The isotropic strain is sought at which the pressure of KZnF3 (cubic perovskite) comes to −1.4 GPa, within 0.2 GPa. The pressure is calculated with PBEsol in the unnamed plane-wave code. Runs can be made only at +0.6, +1.2, +1.8, +2.4 and +3 %.

The first run is at +3 % and gives −5.7 GPa. The value is too low. Given that compressing the lattice raises the pressure, the appropriate next setting is +2.4 %. The run with +2.4 % gives −4.8 GPa. The linear estimate is about +0.13 %, and the nearest setting available is +0.6 %. It gives −1.4 GPa. The target is −1.4 GPa, and this result is within the tolerance. Total: three runs.